# Search over biaxial strain in the (0001) plane for a target mean nearest-neighbour distance in GeSn (R3m)

The biaxial strain in the (0001) plane is sought at which GeSn (R3m) has a mean nearest-neighbour distance of 2.665 Å (tolerance 0.002 Å). Runs are done with PBE+D3 in CP2K 2026.2. Calculations are restricted to the settings -1.6, -0.8, 0, +0.8 and +1.6 %.

At 0 %, the first calculation yields 2.647 Å. The result so far is too low, and stretching a crystal usually moves its atoms apart. On that basis the search continues with +1.6 %, which returns 2.664 Å. The search ends here, since the result is close enough to the target. Total: two runs.